I looked for the share of Te replaced by Se at which CaTe (rock salt) has a density of 3.89 g/cm³, allowing 0.03 g/cm³ either way, and used PBEsol in GPAW for every run. The settings are limited to 0, 50, 75 and 100 %, so any run has to use one of them.

The search began at 75 %, with a result of 4.05 g/cm³.

The value is too high, and one run alone does not show the direction. A second run at 50 % gave 4.19 g/cm³.

Wrong direction. On the other side, at 100 %, I got 3.90 g/cm³.

Since this lies within the tolerance, no further runs were needed. The search took three runs in total.